Question: at which biaxial strain in the (11-20) plane does the Fermi velocity of Os (hcp) come to 7.61 ×10⁵ m/s, within 0.04 ×10⁵ m/s? I answer it with PBEsol calculations in SIESTA 5.4.2. The available settings are 0, +1, +2 and +3 %, and nothing in between.

First run, at +2 %: 7.70 ×10⁵ m/s. The value is too high, and one run gives no direction. Second run at 0 %: 8.00 ×10⁵ m/s. From a straight line through the last two runs: about +2.6 %. Next run at +3 %, the closest I can use. Result: 7.50 ×10⁵ m/s. The results for +2 % and +3 % lie on either side of 7.61 ×10⁵ m/s, and these two settings are neighbours. Both are outside the tolerance, so the search stops here. +2 % comes closest, with 7.70 ×10⁵ m/s. A linear estimate gives +2.4 % for the target.